**Finding the pressure that gives Ga2InP3 (R3) a chosen mean nearest-neighbour distance**

Our target is a mean nearest-neighbour distance of 2.4280 Å for Ga2InP3 (R3), with a tolerance of 0.0020 Å. The setting we vary is the pressure, and each run uses GFN1-xTB in tblite. In this workflow the setting can take the values 0, 1.5, 3 and 4.5 GPa and nothing in between.

At 0 GPa, the first calculation gives 2.4436 Å.

The current value is too high. Since pressure usually brings the atoms closer together, the next setting has to lie on the side that corrects this, which is 1.5 GPa. It gives 2.4280 Å.

With that, the target is reached within the tolerance and the workflow stops.